Sought: the pressure at which the band gap of RbK2BiCl6 (Fm-3m) reaches 4.445 eV, within 0.020 eV. This is answered by calculations with HSE06 in VASP 6.6.1. Relaxation of the structures was done earlier, with PBEsol, a different method. Only the settings 0, 1.5, 3 and 4.5 GPa can be used for runs.

A first run at 0 GPa gives 4.781 eV. An extreme setting was used first and produced a result above the target. Only one side of the range is left to search. 1.5 GPa gave 4.675 eV.

A linear estimate from the last two runs puts the target near 4.8 GPa. The closest setting available is 4.5 GPa, which gives 4.436 eV. The target is reached within the tolerance, and the search is stopped.